Which of 9 crystals that contain tantalum has a volume per atom of 11.96 Å³, within 0.50 Å³? Candidates are calculated one after another with PBE in VASP 6.6.1. Known values of mean atomic mass for all candidates are listed below.

| candidate | structure | mean atomic mass (u) |
|---|---|---|
| Li2TaO3 | I4/mmm | 40.5 |
| HfTaN3 | R-3 | 80.3 |
| TaAl4 | I4/mmm | 57.8 |
| TaH5 | P-62m | 31.0 |
| Ta2H3 | C2/m | 73.0 |
| Ta3SnO4 | Pm-3m | 90.7 |
| TaN | Pm-3m | 97.5 |
| Ta2Tl | cubic Laves | 188.8 |
| RbTaTl2 | P6_3/mmc | 168.8 |

For crystals that contain tantalum, earlier results show that the volume per atom is mostly larger where the mean atomic mass is higher. This rule guides which candidate comes next.

A first calculation, for TaH5, yields 5.71 Å³.

With the result too low, HfTaN3 is chosen for its higher mean atomic mass of 80.3 u. It returns 12.19 Å³.

This crystal matches the target of 11.96 Å³ and is the one that was looked for. The search ends after two runs.